# Picking a crystal by its transverse speed of sound from crystals of four elements

I look among 13 crystals of four elements for one with a transverse speed of sound of 1.90 km/s, within 0.08 km/s. Each candidate is calculated separately with SevenNet-l3i5 in SevenNet. The following table gives the known mean atomic mass of every candidate.

| candidate | mean atomic mass (u) |
|---|---|
| Cd6TeSe2S3 (Cm) | 88.0 |
| BaSr2Ru3O9 (Cmmm) | 50.7 |
| TiZn2GeO6 (R3) | 34.7 |
| ScGaCu2O4 (P-3m1) | 38.2 |
| LuTaSi2O8 (I-4m2) | 45.0 |
| TiVMnFe (P4mm) | 52.4 |
| Cd4TeSeS2 (Cm) | 90.0 |
| Ga4In2Sb5P (Pm) | 95.7 |
| BaTaAsO2 (P4/mmm) | 85.0 |
| YScIn2N4 (P1) | 52.4 |
| TaWCN (Pmm2) | 97.7 |
| GePbSeS (P4/mmm) | 97.7 |
| In6As4PN (Pmm2) | 86.1 |

I choose the candidates using a trend from earlier results: among crystals of four elements, the transverse speed of sound is mostly lower where the mean atomic mass is higher.

I begin the search with TiZn2GeO6 and obtain 3.72 km/s. I need a lower value, so I go to a crystal with a higher mean atomic mass. For Ga4In2Sb5P, with 95.7 u, I get 1.87 km/s. So this crystal is the one I wanted, and I stop here.